**Finding a crystal with a given effective hole mass among crystals of four elements**

The aim is to find, among 13 crystals of four elements, one with an effective hole mass of 0.40 mₑ, within a tolerance of 0.10 mₑ. The calculations use rSCAN in Quantum ESPRESSO 7.5 and are done one candidate at a time. The structures used here are not relaxed with the same method. They were relaxed earlier with r2SCAN.

Earlier calculations give the band gap for every candidate, as shown in the following table.

```
candidate,structure,band gap (eV)
CaHfAl2O6,R32,4.27
YScAl2N4,Cm,1.45
Ba3SrTa2O9,P6_3/mmc,4.17
Na2TaNbS6,R3,1.17
Ba3CaTa2O9,P6_3/mmc,3.91
HfTi2SiO8,Pm,2.21
KNaTa2O6,R3,4.63
TaNb2VO10,Pm,1.29
CsKPtC2,P2/m,0.73
BaCaTi2O6,Amm2,2.59
ScAg3Cl4F2,I4/mmm,3.00
Zr2HfSiO8,Pm,3.27
MgTi2ZnO6,C2/c,4.08
```

Among crystals of four elements, a larger band gap has mostly gone with a larger effective hole mass in earlier results. We use this to pick the next candidate.

The search begins with Na2TaNbS6, and the result is 0.96 mₑ. Since the result exceeds the target, the next choice is CsKPtC2, whose band gap of 0.73 eV is smaller. It yields 0.40 mₑ. This crystal is the one the search was for. It took two runs to find it.